Task: set the strain along [010] under uniaxial stress so that the density of In4As2PN (Pm) is 5.51 g/cm³, within 0.01 g/cm³. Method: PBE. Program: VASP. The choice of setting is limited to -2.4, -1.2, 0, +1.2 and +2.4 %.

At 0 %, the first run gives 5.45 g/cm³. The value is too low. We know that stretching a crystal usually lowers its density. So we move to −1.2 %. The result is 5.48 g/cm³.

The last two runs define a straight line. It meets the target near −2.4 %. The closest setting is −2.4 %, which gives 5.51 g/cm³. The target 5.51 g/cm³ is met within the tolerance. The search ends here.

The runs are collected in the table below. The order is that of execution.

| strain (%) | density (g/cm³) |
|---|---|
| 0 | 5.45 |
| −1.2 | 5.48 |
| −2.4 | 5.51 |